### Search among crystals that contain magnesium for a given basal-plane lattice thermal conductivity at 300 K

Of 12 crystals that contain magnesium, the one whose basal-plane lattice thermal conductivity at 300 K equals 21.83 W/(m K) to within 0.50 W/(m K) is to be identified. Calculations are done singly, with PBEsol using the unnamed plane-wave code. The mean atomic mass of each candidate, known beforehand, is given in the table below.

```
candidate    structure  mean atomic mass (u)
Mg2Zn2TeS3        P3m1                    50
Mg2GaIn3O8        R-3m                    42
Mg2SeS           I-42d                    40
MgCd3Te2Se2       P3m1                    97
Mg2BeCd2Te5        R3m                    92
Mg3Zn3Se2S4       P3m1                    46
MgZn3Te4          P3m1                    91
MgO               R-3m                    20
MgHfO3             R3c                    50
Mg2AlAgSe4       I-42m                    62
MgZn4Te5         I-4m2                    92
MgCd2Te3          P3m1                   105
```

In earlier work on crystals that contain magnesium, crystals with a higher mean atomic mass have mostly shown a lower basal-plane lattice thermal conductivity at 300 K. The next candidate is chosen with this in mind. The search began with MgZn4Te5. Its basal-plane lattice thermal conductivity at 300 K came out as 12.91 W/(m K). As the value is too low, the search moved to a lower mean atomic mass, choosing Mg3Zn3Se2S4 (46 u). The calculation gave 12.46 W/(m K). For Mg3Zn3Se2S4, the result moved in the wrong direction. This shows that the mean atomic mass is not all that matters. The search continues with the remaining candidates. As the value is too low, the search moved to a lower mean atomic mass, choosing MgO (20 u). The calculation gave 21.64 W/(m K). This identifies the crystal in question, and no further candidates were examined.